Search over biaxial strain in the (001) plane for a specified density of WSi2 (I4/mmm)

The question is at which biaxial strain in the (001) plane the density of WSi2 (I4/mmm) reaches 9.77 g/cm³, within 0.02 g/cm³. Calculations with MACE-MPA-0 in MACE are used to answer it. It should be recorded that runs were possible at -1, -0.5, 0, +0.5 and +1 % and at no other settings.

A first calculation was made at 0 %. It gave 9.83 g/cm³. Given that stretching a crystal usually lowers its density, a value that is too high indicates on which side the next setting should lie. Accordingly, +1 % was chosen and gave 9.68 g/cm³.

According to a linear estimate based on the last two runs, the target lies at about +0.40 %. The nearest possible setting is +0.5 %, and it gave 9.76 g/cm³. This result falls within the accepted tolerance around the target of 9.77 g/cm³. No further setting was tested.